This section determines the biaxial strain in the (0001) plane at which NaGdSeS (R3m) has an in-plane stress of 2.116 GPa, within 0.300 GPa, using MACE-MPA-0 in MACE 0.3.16. For this search, the permitted settings are -3, -1.5, +1.5 and +3 % and no others.

A first run at -3 % results in -3.079 GPa.

It is known that more stretching needs more tensile stress. As the current value is too low, the next setting is +1.5 %, and it gives 1.358 GPa.

Moving further in the same direction, to +3 %, yields 2.612 GPa.

No setting reaches the target. The results for the neighbouring settings +1.5 % and +3 % lie on either side of 2.116 GPa, but neither is within the tolerance. Closest is +3 %, at 2.612 GPa. A straight line between the two results crosses 2.116 GPa at about +2.4 %.

In the table that follows, each run is given in the order in which it was performed.

```
strain (%)  in-plane stress (GPa)
-3                         -3.079
1.5                         1.358
3                           2.612
```